**Tuning the volume per atom of TiMoSnC (Pmm2) by means of the pressure**

The aim here is to find the pressure at which TiMoSnC (Pmm2) has a volume per atom of 16.659 Å³, within 0.040 Å³, using LDA calculations in CP2K. No intermediate settings are available, as runs are limited to 0, 1.5, 3 and 6 GPa.

The search begins with a run at 0 GPa. The result is 16.890 Å³.

Because pressure lowers the volume per atom and the current value is too high, the workflow selects 3 GPa as the next setting. It returns 16.427 Å³.

A linear estimate from the last two results puts the target at roughly 1.5 GPa, so the next run is at 1.5 GPa. It gives 16.653 Å³.

This lies within the tolerance, so the search ends.